**Minimum direct gap of K2Zn6O7 (P4_2/mnm) as a function of biaxial strain in the (001) plane**

At which biaxial strain in the (001) plane does the minimum direct gap of K2Zn6O7 (P4_2/mnm) come to 0.91 eV, within 0.01 eV? Runs with PBEsol in SIESTA were made to find out. These calculations used structures relaxed previously with r2SCAN. Runs were possible only at the following settings: -2.4, -1.6, -0.8 and 0 %.

At 0 %, the first run gave 0.81 eV. After the first run at an extreme setting gave a value that was too low, the search was limited to settings on one side. The result for −1.6 % was 0.87 eV. The last two runs, joined by a straight line, met the target near −2.67 %. The next run used −2.4 %, as near as was available, and gave 0.91 eV. With this the target was reached within the tolerance. The search took three runs in total.